Calculations with r2SCAN+D3(BJ), performed in VASP, are used to locate the biaxial strain in the (0001) plane at which HfSnSe2S2 (P-3m1) has a density of 6.045 g/cm³, within 0.006 g/cm³. Calculations are available only at the following settings: -1.5, -1, -0.5 and 0 %.

Starting at 0 % gives a value of 6.002 g/cm³.

It is well established that stretching a crystal usually lowers its density. As the current result was too low, the setting −0.5 % was the sensible next choice, and it returned 6.044 g/cm³. This meets the target within the tolerance, and two runs were needed in all.